# Screening crystals of two elements by electronic permittivity

The search covers 11 crystals of two elements. The goal is an electronic permittivity within 0.30 of 5.36, computed with PBE+D3 in Quantum ESPRESSO 7.5 for one candidate after another. Before these calculations, the structures were relaxed with PBEsol. The table lists the band gap of each candidate, taken from earlier calculations.

| candidate | structure | band gap (eV) |
|---|---|---|
| BAs | wurtzite | 1.141 |
| RbCl | rock salt | 5.057 |
| LuF3 | P-3m1 | 7.764 |
| Mg3P2 | P-3m1 | 1.201 |
| KCl | rock salt | 5.266 |
| AgCl | rock salt | 0.902 |
| Si3N4 | P6_3/m | 4.320 |
| SiO2 | rutile | 5.415 |
| GaN | wurtzite | 1.964 |
| BN | wurtzite | 5.256 |
| Si3N4 | Fd-3m | 3.409 |

Among crystals of two elements, a larger band gap has mostly gone with a lower electronic permittivity in earlier results, and the search uses this. The first calculation, for Mg3P2, gives an electronic permittivity of 9.17. The last result is above the target, so Si3N4 (P6_3/m) follows, whose band gap of 4.320 eV is larger. It yields 4.25. A straight line through the last two results puts the target at a band gap of about 3.616 eV. Of the remaining candidates, Si3N4 (Fd-3m) comes nearest (3.409 eV) and gives 5.24. This crystal is the match, and the search concludes.